The target is a density of 6.409 g/cm³ ± 0.200 g/cm³. Among 16 crystals of space group P-4m2, candidates are calculated one by one using PBE (GPAW 26.7.0).

The mean atomic mass of each candidate is known beforehand and listed below.

```
candidate  mean atomic mass (u)
AlIn3P4                   61.92
In2PN                     68.66
ZrSiO4                    30.55
AlBP2                     24.93
GaBP2                     35.62
ZrHf2TiO8                 52.01
HgCdTe2                  142.05
MgZnSe2                   61.91
Si3Sn                     50.74
CdPbAs2                  117.36
ZrHfSe4                   97.60
ZrHfO4                    55.62
InBP2                     46.89
Cd2SeS                    83.96
GaInP2                    61.62
Cd4Te3Se                 113.93
```

Candidates are ordered using a trend found earlier for crystals of space group P-4m2, in which a higher mean atomic mass mostly goes with a higher density.

The first candidate, Cd4Te3Se, gives a density of 5.522 g/cm³. The result is too low. Next is a crystal with a higher mean atomic mass: HgCdTe2, with 142.05 u. It gives 6.499 g/cm³. This crystal meets the criterion. The search ends after two runs.